The aim is to find the strain along [110] under uniaxial stress at which the density of Ba4Sb2O (I4/mmm) reaches 5.18 g/cm³, within 0.01 g/cm³. This is determined by calculations with PBE in VASP 6.6.1. The set of admissible settings is restricted to -3, -1.5, 0, +1.5 and +3 %.

An initial calculation at 0 % yields 5.22 g/cm³. At this stage the result is too high. It is known that stretching a crystal usually lowers its density. The search therefore moves to +3 %, where the calculated value is 5.14 g/cm³. The straight line through the two latest results crosses the target at about +1.5 %. Accordingly, the next run is made at +1.5 %, the closest available setting. It gives 5.18 g/cm³. This is sufficiently close to 5.18 g/cm³, and the search concludes at this point.